This search varies the share of Si replaced by Ge for Si2N2O (Cmc2_1). The target is a longitudinal speed of sound of 7.48 km/s, give or take 0.20 km/s. The calculations use PBE in the unnamed code. Calculations can be done for 0, 25, 50, 75 and 100 % and for no other setting.

At 0 %, the first run yields 9.69 km/s. The first run sat at the edge of the available settings. Its value came out too high. All remaining candidates lie on one side, and 50 % is next. It yields 7.36 km/s. This result meets the target. The search stops after two runs. By interpolation, the value would be exactly 7.48 km/s at about 47.4 %.